# Finding the right strain along [100] under uniaxial stress for the Fermi velocity of HfVN2 (P4/mmm)

In this part we want to find the strain along [100] under uniaxial stress at which the Fermi velocity of HfVN2 (P4/mmm) reaches 3.627 ×10⁵ m/s, within 0.004 ×10⁵ m/s. To answer this we ran calculations with PBE in GPAW 26.7.0. Our choice was restricted to the settings we could actually run, which were -3.6, -2.4, -1.2 and 0 %.

The run at -3.6 % comes out at 3.714 ×10⁵ m/s. The value from the first run, at the extreme setting, was too high. With only one direction left to go, we moved on to -2.4 %. This run gave 3.683 ×10⁵ m/s. A straight line through the last two runs reaches the target at about -0.2 %. The nearest setting we can use is 0 %, and it gives 3.628 ×10⁵ m/s. That is within the tolerance, so the search stops here.

Below is a table of all the runs mentioned above, kept in the order in which they were run.

| strain (%) | mean Fermi velocity (×10⁵ m/s) |
|---|---|
| -3.6 | 3.714 |
| -2.4 | 3.683 |
| 0 | 3.628 |